Exercise: which of 9 crystals that contain indium has a volume per atom of 14.735 Å³, within 0.600 Å³? The volume per atom is calculated with PET-OMAD-S in UPET 0.3.1, one candidate at a time.

We start from the mean atomic mass, which is known for all candidates:

| candidate | structure | mean atomic mass (u) |
|---|---|---|
| In2SbAs | I-42d | 107 |
| Ga6InSb7 | R3m | 99 |
| AlIn4P5 | Imm2 | 64 |
| Al5InSb6 | Pm | 82 |
| Ga2In5N7 | R3m | 58 |
| AlGa5In2As6N2 | Cm | 68 |
| In2B5P7 | R3m | 36 |
| In5BN6 | P3m1 | 56 |
| InCdGe | half-Heusler | 100 |

For crystals that contain indium, earlier results link the two properties: a higher mean atomic mass mostly comes with a larger volume per atom. This tells us which candidate to try. Start with Ga6InSb7. Its volume per atom is 29.366 Å³. The result lies above the target. So we turn to In5BN6, which has a lower mean atomic mass of 56 u. Its value is 14.028 Å³. Draw a straight line through the last two points. It meets the target near a mean atomic mass of 58 u. The closest remaining candidate is Ga2In5N7 (58 u). The result is 14.336 Å³. This crystal meets the target of 14.735 Å³. We stop after three runs.